Dependence of the electron affinity of KNaTe (Pnma) on thickness of a film with (001) faces

At which thickness of a film with (001) faces does KNaTe (Pnma) attain an electron affinity of 1.253 eV, within 0.001 eV? The question was addressed by a series of r2SCAN calculations in GPAW. Calculations are available only at 4.6, 9.2, 13.9 and 18.5 Å.

The first setting tested was 9.2 Å, giving 1.232 eV. The value falls short of the target, and with a single point the direction of change is unknown. A second calculation at 4.6 Å gave 0.932 eV.

The change went the wrong way, so 13.9 Å was calculated next, on the other side, giving 1.250 eV. This moved towards the target without reaching it. Continuing in the same direction, 18.5 Å gave 1.253 eV. The required value of 1.253 eV is reproduced within the tolerance. No further settings were tried.

The following table collects every run described in this section, ordered as they were made.

```
thickness (Å)  electron affinity (eV)
9.2                             1.232
4.6                             0.932
13.9                            1.250
18.5                            1.253
```